We determine at what biaxial strain in the (0001) plane the strain normal to the plane of Al2AsP (R3m) comes to 0.373 % within a tolerance of 0.070 %. The calculations are carried out with PBE in VASP. The setup permits computations at -1.5, -0.75, +0.75 and +1.5 %, and no further settings are included in the series.

Starting at -1.5 %, we obtain 0.771 %. As the current result is too high and a crystal that is stretched in a plane usually gets thinner across it, the search continues on the side this indicates, with -0.75 %. That run gives 0.380 %. Since this falls inside the tolerance, the search ends, after two runs in total.